Crystals that contain aluminium screened by band gap

With DD-RSH-CAM in VASP, 11 crystals that contain aluminium are calculated one at a time until a band gap within 0.20 eV of 1.82 eV is found. Before these calculations, all structures were relaxed with r2SCAN.

The mean atomic mass of each candidate is already known and is listed below.

| candidate | mean atomic mass (u) |
|---|---|
| AlGa3Sb4 (Amm2) | 90.40 |
| AlGaCu2Te4 (I-4) | 91.77 |
| AlAgSe2 (P-4m2) | 73.20 |
| AlGaTe5 (I-4) | 104.96 |
| AlSb (wurtzite) | 74.37 |
| Zn2AlCuTe4 (I-42m) | 91.46 |
| Al5InAs6 (C222) | 58.27 |
| AlAs (zinc blende) | 50.95 |
| AlGaO3 (R3c) | 28.94 |
| Al2GaInN4 (Amm2) | 36.82 |
| ScAlO3 (R3c) | 23.99 |

Within crystals that contain aluminium, the mean atomic mass and the band gap have so far tended to move in opposite directions, those with a higher mean atomic mass mostly having a smaller band gap. This informs the selection. The first candidate is Al5InAs6, and its band gap comes out at 2.29 eV. This is too high, so a crystal with a higher mean atomic mass is taken next: AlAgSe2, with 73.20 u. It gives 2.09 eV. On a linear estimate the target corresponds to a mean atomic mass of about 93.36 u. Among those left, AlGaCu2Te4 lies closest with 91.77 u. Its result is 1.77 eV. This crystal meets the target of 1.82 eV, which concludes the search after three runs.